Here the question is which of 12 crystals of four elements has a band gap of 4.9 eV, within 0.2 eV. To answer it, I calculate the band gap with HSE06@PBE in GPAW, one crystal at a time. Before these calculations, I relaxed the crystal structures with PBEsol.

The following list shows the mean atomic mass of all candidates, which is available before the search begins.

```
candidate   structure  mean atomic mass (u)
Mg3PbSe2S2       Cmmm                    63
RbLiTa2O6        Pmm2                    55
ZrHf2SnO8          P1                    58
SrZrAl2O6         R32                    33
LiGa2AgTe4        I-4                    96
Cs2HgS2O6        R-3m                    57
GaInAsP        Pmn2_1                    73
CaZrMoO6         P312                    36
Li2ZrWO6           R3                    38
PdPtSe2S2      P2_1/c                    87
Mg6WSeO12         R-3                    30
KAg2SbTe4       I-42m                   111
```

Within crystals of four elements, the earlier data show that a higher mean atomic mass usually means a smaller band gap. This guides which crystal I look at next.

1. I begin the search with Cs2HgS2O6 and obtain a band gap of 3.2 eV.
2. Too low, so the next candidate should have a lower mean atomic mass. I pick SrZrAl2O6, with 33 u, which gives 5.5 eV.
3. A straight line through the last two results puts the target at a mean atomic mass of about 39 u. Of the crystals left, Li2ZrWO6 comes nearest, with 38 u, and it gives 5.0 eV.

This candidate is the one I wanted, found after three runs.